For 13 crystals that contain oxygen, the question is which one has a band gap of 0.8 eV within 0.1 eV. Runs use PBE+D3(BJ) with VASP 6.6.1, one crystal at a time.

The mean atomic mass is already known for each candidate:

| candidate | structure | mean atomic mass (u) |
|---|---|---|
| GaAgSeO | Pmm2 | 68.14 |
| AuO2 | Cmcm | 76.32 |
| TaNbO4 | Cm | 56.31 |
| HgO | Imm2 | 108.29 |
| Mg3Sn5O8 | P4mm | 49.65 |
| ZnBe10CdO12 | P1 | 19.16 |
| WMoS2O2 | P-6m2 | 62.65 |
| MgTiO3 | P4mm | 24.03 |
| SeO2 | Pmc2_1 | 36.99 |
| Ca3NbAsO7 | I4mm | 33.34 |
| Cd2GeSnO6 | R3 | 51.22 |
| H2O | C222_1 | 6.00 |
| ZnSnO2 | Cm | 54.02 |

Among crystals that contain oxygen, a higher mean atomic mass has mostly gone with a smaller band gap in earlier results. The choice of the next candidate relies on this, within crystals that contain oxygen only. AuO2 comes first and gives 0.0 eV. The result falls short of the target. Next is WMoS2O2, whose mean atomic mass is lower at 62.65 u, and it gives 0.0 eV. This is too low, so a crystal with a lower mean atomic mass is next: Cd2GeSnO6, with 51.22 u. It gives 0.7 eV. The value lies within the tolerance, so this crystal is the answer to the search.